The task is to find which of 9 crystals of space group Pmm2 has a longitudinal speed of sound of 6.316 km/s, to within 0.100 km/s. Calculations with r2SCAN in VASP 6.6.1 give the longitudinal speed of sound of one candidate at a time. The table below lists the mean atomic mass of each candidate, which is already known.

| candidate | mean atomic mass (u) |
|---|---|
| In4BiSbP2 | 106.50 |
| In4SbAsP2 | 89.74 |
| ScInN2 | 46.95 |
| LuZrHf2 | 155.79 |
| Al4As3P | 45.46 |
| Cd4TeSe3 | 101.77 |
| In4As3P | 89.38 |
| Cd4Te3S | 108.06 |
| Ga4As3P | 66.83 |

The choice follows a trend from earlier results for crystals of space group Pmm2: those with a higher mean atomic mass mostly have a lower longitudinal speed of sound.

We begin with LuZrHf2 and obtain 3.891 km/s.

The result falls short of the target. We turn to a crystal with a lower mean atomic mass, In4As3P with 89.38 u, and obtain 4.353 km/s.

To raise the result, the next candidate is Al4As3P, whose mean atomic mass of 45.46 u is lower. It gives 6.483 km/s.

A linear estimate calls for a mean atomic mass of about 48.90 u. The nearest candidate still untried is ScInN2, at 46.95 u, and its result is 6.382 km/s.

With 6.382 km/s, ScInN2 meets the target after four runs.